The strain along [001] under uniaxial stress at which LaLuAl2O6 (I-42m) attains a chosen band gap

We ask at which strain along [001] under uniaxial stress the band gap of LaLuAl2O6 (I-42m) reaches 4.29 eV, within 0.02 eV, and answer this with r2SCAN calculations in VASP. All structures were taken from an earlier relaxation with PBE. Runs are available at 0, +1.2, +2.4 and +3.6 % and at no other settings.

Beginning at 0 %, we find 4.40 eV. Because the first run was already at a limit of the range and came out too high, the remaining choices all fall on one side. +1.2 % was next in line and produced 4.30 eV. That result lies within the tolerance, and no further runs were needed. The search took two runs in total.